# A wanted electron affinity and where to find it among films that contain lithium

Using PBE in CP2K, we calculate the electron affinity of 16 films that contain lithium one at a time until we find one that reaches 1.350 eV within 0.200 eV. The starting point for these calculations was a set of structures already relaxed with PBEsol. Before starting, we list the band gap of each candidate, which is known from earlier calculations.

```
candidate       crystal structure    film  band gap (eV)
Li3Bi(0001)              P6_3/mmc   4.2 Å           0.95
CaLi2GeO4(100)              I-42m  10.3 Å           3.60
Li2HCl(11-20)                R-3m   5.0 Å           3.43
LiCrPBr(11-20)               P3m1   7.0 Å           0.34
LiGeBO4(100)                  I-4  11.3 Å           3.46
LiVF4(110)                 I4_1/a   6.9 Å           0.95
LiBiO3(11-20)                R-3c   8.1 Å           0.15
Li2BrCl(11-20)               P3m1  16.0 Å           5.21
LiScTe4(001)               P2_1/c   3.5 Å           0.15
LiYO2(010)                 P2_1/c   6.1 Å           2.90
BaLiBi(11-20)               P-6m2   9.7 Å           0.19
RbNaLi2O2(100)             Pmn2_1   6.9 Å           1.48
LiGaO2(11-20)                R-3m   8.7 Å           2.64
LiAgCl2(10-10)               R-3m   5.4 Å           2.60
LiCuS2(100)                  Pnnm   5.8 Å           1.01
NaLiCl2(110)               P4/mmm   8.1 Å           5.41
```

Within films that contain lithium, earlier results show that a smaller electron affinity is mostly found together with a larger band gap, and we let this guide the choice.

Beginning with LiVF4(110), we find an electron affinity of 4.069 eV. As the last result is too high, we pick CaLi2GeO4(100), whose band gap of 3.60 eV is larger, and find 3.368 eV. This is too high, so a crystal with a larger band gap is chosen next: NaLiCl2(110), with a band gap of 5.41 eV. It gives 1.373 eV. The result lies close enough to the target of 1.350 eV, and this crystal is therefore the one sought.